To find the share of Sn replaced by Ge at which Sn4SeS7 (P3m1) has a mean nearest-neighbour distance of 2.5124 Å (within 0.0080 Å), I did a series of PBE+D3(BJ) runs with GPAW 26.7.0. I should mention that I'm limited to 0, 25, 50, 75 and 100 %, and runs at any other setting aren't possible.

Starting at 100 %, I obtained 2.4300 Å. The opening run took the setting at one limit of the range and fell short. Every remaining candidate therefore lay on one side, and 75 % came next, giving 2.4749 Å.

Drawing a straight line through the last two results gives about 54 % for the target. The closest setting I could use was 50 %, and there the result was 2.5167 Å. That falls within the tolerance, so no further runs were needed.